Calculations with PBEsol in Quantum ESPRESSO 7.5 are used to find the biaxial strain in the (100) plane that brings the band gap of TiO2 (Pnma) to 2.48 eV, within 0.01 eV. Calculations can be done at -1, 0, +1 and +2 % and at no other setting.

The first run, at +1 %, gives 2.52 eV. The result exceeds the target, and a single run gives no direction. A second run at 0 % yields 2.56 eV. The last two runs, joined by a straight line, point to about +2.0 %. At +2 %, the nearest setting available, the result is 2.48 eV. This agrees with 2.48 eV to within the tolerance, and the search is complete.

The runs discussed so far appear in the table below, in chronological order.

| strain (%) | band gap (eV) |
|---|---|
| 1 | 2.52 |
| 0 | 2.56 |
| 2 | 2.48 |